Target for this search: a minimum direct gap of 1.193 eV, within 0.100 eV, among 10 crystals of space group C2/m. The candidates are calculated one by one with HSEsol in the unnamed code. Structural relaxation was carried out separately, with r2SCAN, before the present calculations. The following table gives the known mean atomic mass of each candidate.

```
candidate,mean atomic mass (u)
YAlN2,36
InAlN2,42
ZrHfSi2O8,38
YScGa6N8,42
Li2GaInO4,33
Si2Ge,43
GaInCu2O4,47
Sc4AlInN6,34
AlGa2N3,35
GaInAu2O4,80
```

In earlier work on crystals of space group C2/m, crystals with a higher mean atomic mass have mostly shown a smaller minimum direct gap. The next candidate is chosen with this in mind.

1. For Sc4AlInN6, the first candidate, the calculation gave 2.779 eV.
2. The value lies above the target. The next calculation was for GaInCu2O4, which has a higher mean atomic mass (47 u), and the result was 2.130 eV.
3. Too high. Following the rule of thumb, GaInAu2O4 was chosen next for its higher mean atomic mass of 80 u, and it gave 1.167 eV.

The result matches the target of 1.193 eV, so this is the crystal that was looked for. The search took three runs.